Which of 8 crystals of two elements reaches a minimum direct gap of 2.67 eV, within 0.04 eV? To answer this, I computed the minimum direct gap of one candidate at a time with PBE+D3(BJ) in Quantum ESPRESSO. All calculations start from structures that I relaxed previously with LDA. For all candidates the mean atomic mass is available beforehand. I list it in the following table.

| candidate | structure | mean atomic mass (u) |
|---|---|---|
| GeS2 | I-42d | 45.58 |
| SnO2 | I4_1/amd | 50.24 |
| BP | wurtzite | 20.89 |
| SnS2 | I-42d | 60.94 |
| SrSe | rock salt | 83.30 |
| ZnS | P6_3mc | 48.72 |
| CdS | P6_3mc | 72.23 |
| MgO | rock salt | 20.15 |

Earlier results for crystals of two elements show that those with a higher mean atomic mass mostly have a smaller minimum direct gap. I used this trend to guide the choice of candidates.

The first candidate was MgO, for which I obtained a minimum direct gap of 5.13 eV. The value exceeds the target. I therefore chose a candidate with a higher mean atomic mass, namely CdS (72.23 u), and obtained 1.20 eV. A straight line through the last two results puts the target at a mean atomic mass of about 52.75 u. Of the remaining candidates, SnO2 comes closest, at 50.24 u, and it gave 2.21 eV. A linear estimate from the last two results places the target near a mean atomic mass of 40.22 u. The nearest remaining candidate is GeS2, with 45.58 u, which gave 2.67 eV. This crystal is therefore the one I was looking for.